A target maximum zone-centre phonon frequency without LO shift among crystals of space group P3m1 that contain tin

This record follows a search through 12 crystals of space group P3m1 that contain tin for a maximum zone-centre phonon frequency without LO shift of 163 cm⁻¹, within 20 cm⁻¹. Each candidate is calculated in turn with PET-OMat-S, using UPET. Earlier calculations give the bulk modulus for every candidate, as shown in the following table.

```
candidate   bulk modulus (GPa)
Si7SnC8                    190
TiGeSnC                     82
NiAgAu4Sn6                  70
Ta2CoCuSn2                 131
GeSn2Te2Se                  29
Si5Ge2SnC4                 120
EuSnN2                      83
CoCuSnBi                    81
SiGe4Sn                     54
NiCuSn3                     64
Si6Ge7Sn2C                  67
CoCuAuSn                    98
```

In earlier results for crystals of space group P3m1 that contain tin, the maximum zone-centre phonon frequency without LO shift was mostly higher when the bulk modulus was higher. The next candidate is chosen with this in mind.

The search begins with Si5Ge2SnC4, and the result is 798 cm⁻¹. Since the result exceeds the target, the next choice is SiGe4Sn, whose bulk modulus of 54 GPa is lower. It yields 366 cm⁻¹. The result lies above the target, so the search moves to a lower bulk modulus. GeSn2Te2Se, at 29 GPa, gives 157 cm⁻¹. This crystal is the one the search was for. It took three runs to find it.